Search for the biaxial strain in the (11-20) plane that gives Al2In3P5 (R3m) a target mean nearest-neighbour distance

At which biaxial strain in the (11-20) plane does Al2In3P5 (R3m) have a mean nearest-neighbour distance of 2.4292 Å? A deviation of up to 0.0020 Å is accepted. The search uses PBEsol calculations run in VASP 6.6.1. No runs can be made at settings other than -3, -2, -1 and 0 %.

The search starts at 0 %. The result is 2.4434 Å. The last result was too high. It follows from physics that stretching a crystal usually moves its atoms apart. The search accordingly proceeds to -2 %. The run gives 2.4170 Å. A linear estimate from the last two runs gives about -1.1 %. The closest setting available is -1 %. The run there gives 2.4299 Å. This value is within the tolerance around the target of 2.4292 Å. The search is complete after three runs.